## On the share of W replaced by Te required for a given density of CrW3O12 (Pmm2)

The question considered here is which share of W replaced by Te gives CrW3O12 (Pmm2) a density of 5.888 g/cm³, to within 0.070 g/cm³. It is answered with PET-MAD-S 1.6 calculations carried out in UPET. The set of settings at which calculations were possible is limited to 0, 33.3, 66.7 and 100 %.

At 100 %, the initial run yields 4.916 g/cm³. A value that is too low at an extreme setting leaves only one direction open. Accordingly, 66.7 % was examined next, and it gave 5.348 g/cm³.

On a linear estimate from the last two points, the target should be reached at roughly 25 %. At 33.3 %, the nearest setting available, the calculation gives 5.740 g/cm³. Since the last step fell short, the next run proceeds further in the same direction, to 0 %. It gives 6.089 g/cm³. No available setting meets the target. The target of 5.888 g/cm³ lies between the results for the neighbouring settings 0 % and 33.3 %, yet neither result falls within the tolerance. The closer of the two is 33.3 %, with 5.740 g/cm³. Linear interpolation between them reaches the target at approximately 19 %.